**What strain along [001] under uniaxial stress gives Al4Sb2AsP (Cm) the transverse strain we want?**

The aim is to find the strain along [001] under uniaxial stress that gives Al4Sb2AsP (Cm) a transverse strain of -0.4 %, within 0.1 %. This is worked out with a series of calculations using r2SCAN in VASP. Results can be obtained for -3, -1.5, +1.5 and +3 % and nothing in between.

To begin with, a run at -1.5 % gives 0.4 %. With the current value too high, we can use a simple physical fact. A crystal that is stretched in one direction usually shrinks across it. Following this, the search moves to +3 % and obtains -0.7 %. A linear estimate from the last two runs points to about +1.8 %. The nearest setting we can use is +1.5 %, and it gives -0.4 %. That is close enough, and the search ends.